### Selecting, from crystals that contain chlorine, a crystal of given band gap

The aim is to identify which of 13 crystals that contain chlorine has a band gap of 0.95 eV, to within 0.20 eV. The band gap is calculated with r2SCAN in VASP, one candidate at a time.

For each candidate, the formation energy has been determined in previous calculations, as summarised in the table below.

| candidate | structure | formation energy (eV/atom) |
|---|---|---|
| Na2BH4ClO4 | P4/nmm | −1.7192 |
| KICl2 | R-3m | −1.2492 |
| Ca6Sb3Br2Cl | P31m | −1.6541 |
| AgCl | zinc blende | −0.5716 |
| KTlCl2 | P-3m1 | −1.6682 |
| AgCl | CsCl type | −0.4995 |
| NaHgCl3 | cubic perovskite | −1.0841 |
| CsKLaAgCl6 | F-43m | −2.1047 |
| Ag4Br3Cl | Pm-3m | −0.5572 |
| AgCl | Cmcm | −0.5929 |
| NaAgBrCl | R3m | −1.2778 |
| TiPtP2Cl2 | P2/m | −0.4756 |
| Pb2SbCl | P3m1 | −0.4926 |

Among crystals that contain chlorine, a higher formation energy has generally been found to accompany a smaller band gap in earlier results. The selection of candidates is guided accordingly.

1. Starting with Ca6Sb3Br2Cl, the calculated band gap is 1.85 eV.
2. Since the result exceeds the target, the next candidate is chosen with a higher formation energy. This is NaAgBrCl, with a formation energy of −1.2778 eV/atom, and its calculation yields 2.87 eV.
3. The value obtained for NaAgBrCl moved in the wrong direction, indicating that the formation energy is not all that governs the result. To lower the result, a candidate with a higher formation energy is selected, namely AgCl (Cmcm) (−0.5929 eV/atom). It yields 0.96 eV.

The deviation from the target lies within the tolerance. This crystal is accordingly the one sought, found after three runs.